Among 12 crystals of space group P6_3/mmc, we searched for one with a mean nearest-neighbour distance of 2.695 Å, within 0.030 Å, calculating the mean nearest-neighbour distance with PBEsol in Quantum ESPRESSO for one candidate at a time.

The previously known mean atomic mass of the candidates is tabulated below.

<table>
<tr><th>candidate</th><th>mean atomic mass (u)</th></tr>
<tr><td>SrIF</td><td>77.8</td></tr>
<tr><td>GaCuSe2</td><td>72.8</td></tr>
<tr><td>WMoN2</td><td>77.0</td></tr>
<tr><td>Hf4GaN3</td><td>103.2</td></tr>
<tr><td>Nb2AsC</td><td>68.2</td></tr>
<tr><td>SrClF</td><td>47.4</td></tr>
<tr><td>SrBrF</td><td>62.2</td></tr>
<tr><td>CsF</td><td>76.0</td></tr>
<tr><td>LaNbGe3</td><td>89.9</td></tr>
<tr><td>Ta3Sn</td><td>165.4</td></tr>
<tr><td>LaTl2</td><td>182.6</td></tr>
<tr><td>MgF2</td><td>20.8</td></tr>
</table>

Earlier results for crystals of space group P6_3/mmc showed that those with a higher mean atomic mass mostly had a larger mean nearest-neighbour distance. This trend guided the choice of candidates. For LaTl2, calculated first, the mean nearest-neighbour distance came out as 3.150 Å. Since the value exceeded the target, the next candidate was chosen with a lower mean atomic mass. The calculation for LaNbGe3 (89.9 u) yielded 2.692 Å. This value fell within the tolerance, so the crystal was accepted and the search was concluded.